### The electron affinity of films with (110) faces that contain selenium: selection of a crystal with the wanted value

Which of 10 films with (110) faces that contain selenium has an electron affinity of 4.1 eV, within 0.1 eV? Candidates are calculated one after another with r2SCAN in GPAW. The mean nearest-neighbour distance of each candidate is known from earlier calculations and is listed below.

```
candidate     crystal structure    film  mean nearest-neighbour distance (Å)
HgSe(110)           zinc blende   4.3 Å                                2.595
LiGaSe2(110)              I-42d  10.4 Å                                2.405
CaSe(110)             rock salt   6.2 Å                                2.920
Ga2SeS(110)              Pmn2_1  10.4 Å                                2.337
Li2Se(110)         antifluorite   4.3 Å                                2.507
SnSe(110)             rock salt  12.6 Å                                2.773
SrMgSe2(110)             P4/mmm   8.9 Å                                2.812
TlCuSe2(110)              I-42d   4.1 Å                                2.404
InCuSe2(110)              I-42d   4.1 Å                                2.439
GeSnSe2(110)             Cmc2_1  12.5 Å                                2.609
```

For films with (110) faces that contain selenium, earlier calculations indicate that the electron affinity is mostly smaller where the mean nearest-neighbour distance is larger. Candidates are selected with this in mind.

An electron affinity of 3.8 eV is obtained for SnSe(110), the first candidate. The result is too low. HgSe(110), whose mean nearest-neighbour distance is smaller at 2.595 Å, follows and gives 4.2 eV. The search among the crystals ends here, since this one fulfils the condition.